### Search over biaxial strain in the (111) plane for a target minimum optical phonon frequency in Si (diamond)

For Si (diamond), we look for the biaxial strain in the (111) plane that gives a minimum optical phonon frequency of 528.33 cm⁻¹ within 2.00 cm⁻¹, using r2SCAN calculations in VASP 6.6.1. The setup permits runs at -2, -1, +1 and +2 %. No intermediate or further settings enter the calculation.

Starting at -1 %, we find 523.35 cm⁻¹. This is too low, and one run does not show which way to go, so we make a second run at +2 %. It gives 497.85 cm⁻¹.

A straight line through the two latest runs points to about -1.6 %. The closest available setting, -2 %, returns 528.71 cm⁻¹. This is close enough to the target of 528.33 cm⁻¹, and the protocol ends after three runs.